This report follows a search among 13 crystals of three elements. The target is a minimum direct gap of 1.45 eV within 0.20 eV, and we calculate each candidate with HSE06 in VASP. All structures have already been relaxed with PBE, and we use them as they are.

Below, we list the mean atomic mass of each candidate, available before the search.

```
candidate,structure,mean atomic mass (u)
Mg2ZnO3,P-3m1,27.00
Ge3Sn3N8,R3,49.01
LuNbO4,P-4m2,55.31
Si3Ge9Sn4,Cm,75.80
Na3BrCl2,P-6m2,36.63
SiGeO4,Cc,27.45
Li4Br3Cl,Pm-3m,37.87
FeTeSe,Pmn2_1,87.47
Si5GeC6,P3m1,23.76
BiHS,P4/nmm,80.68
Mg3ZnSe4,Cmmm,56.77
InPS3,Immm,48.39
PbZrO3,Amm2,69.28
```

Among crystals of three elements, a higher mean atomic mass mostly goes with a smaller minimum direct gap, according to earlier results. The search uses this to pick candidates.

1. First we calculate Mg2ZnO3 and obtain 4.76 eV.
2. To bring the value down, we take PbZrO3, a crystal with a higher mean atomic mass of 69.28 u. The result is 4.01 eV.
3. We are above the target and move to a higher mean atomic mass: FeTeSe, at 87.47 u, yields 1.49 eV.

This crystal meets the criterion, and the search closes.